### Finding the share of K replaced by Rb that gives K3TaO8 (I-42m) the wanted lattice parameter a

Using CP2K with PBEsol, I searched for the share of K replaced by Rb at which the lattice parameter a of K3TaO8 (I-42m) comes to 7.095 Å, within 0.010 Å. Calculations were possible at 0, 33.3, 66.7 and 100 %, and at no other settings.

Starting at 66.7 % gives 7.041 Å. That's too low, and one run doesn't show which way to go, so the next is at 0 %. It gives 6.800 Å. The result got worse, so the next run is on the other side, at 100 %, with 7.088 Å. That meets the target of 7.095 Å within the tolerance. The search is finished.